## Finding the biaxial strain in the (100) plane at which WTeO6 (Cmmm) reaches a target in-plane stress

For WTeO6 (Cmmm), the biaxial strain in the (100) plane is varied until the in-plane stress comes to 6.609 GPa, within 0.800 GPa. The calculations use PET-MAD-S 1.6 in UPET 0.3.1. Calculations are limited to -1.6, -0.8, +0.8 and +1.6 %.

The first run, at -0.8 %, gives -4.097 GPa. Because more stretching needs more tensile stress, a value that is too low calls for a move toward +1.6 %. That run gives 6.994 GPa. This matches the target within tolerance. Two runs in total.